Target mean nearest-neighbour distance: a search among crystals that contain molybdenum

The task is to find a crystal with a mean nearest-neighbour distance of 2.569 Å, within 0.030 Å, among 9 crystals that contain molybdenum. Calculations run one by one with PBEsol in SIESTA.

Already available for all candidates: the mean atomic mass.

```
candidate  structure  mean atomic mass (u)
ZrHfMo2O8       C222                  49.1
HfMoN2         P-6m2                  75.6
Al3Mo2        I4/mmm                  54.6
Re2WMoO12       P4mm                  52.8
TiMo2B6         R-3m                  33.8
NiAgMo2         Pmm2                  89.6
Cr2Mo5          Fmmm                  83.4
Ga5Mo2        P4/mbm                  77.2
WMoO5           Amm2                  51.4
```

For crystals that contain molybdenum, earlier results link mean atomic mass and mean nearest-neighbour distance. A higher mean atomic mass mostly means a larger mean nearest-neighbour distance. The next candidate is chosen on that basis.

1. The first candidate is WMoO5. Its mean nearest-neighbour distance comes out as 1.899 Å.
2. Too low. So the next pick has a higher mean atomic mass. NiAgMo2, with 89.6 u, gives 2.643 Å.
3. By a straight line through the last two points, the target lies at a mean atomic mass of about 85.8 u. The next pick is Cr2Mo5 (83.4 u), which gives 2.588 Å.

This is the crystal that was looked for. The search ends here.